The mean nearest-neighbour distance of Zn4AgPd3 (R-3m) as a function of pressure

For Zn4AgPd3 (R-3m), we seek the pressure at which the mean nearest-neighbour distance comes to 2.6161 Å within 0.0020 Å, using PBEsol calculations in Quantum ESPRESSO. Calculations are available only at 0, 2, 4 and 6 GPa, so the answer must be chosen from these settings.

The first run, at 6 GPa, gives 2.6026 Å. Because pressure usually brings the atoms closer together, a value that is too low calls for a move to 4 GPa. That setting gives 2.6108 Å.

A straight line through the two latest results gives about 2.7 GPa for the target. The nearest available setting, 2 GPa, yields 2.6195 Å. Neither 2 GPa nor 4 GPa reaches 2.6161 Å within the tolerance, although their results enclose it and the two settings are neighbours. The better of them is 2 GPa, giving 2.6195 Å. A straight line between their results meets the target at about 2.8 GPa.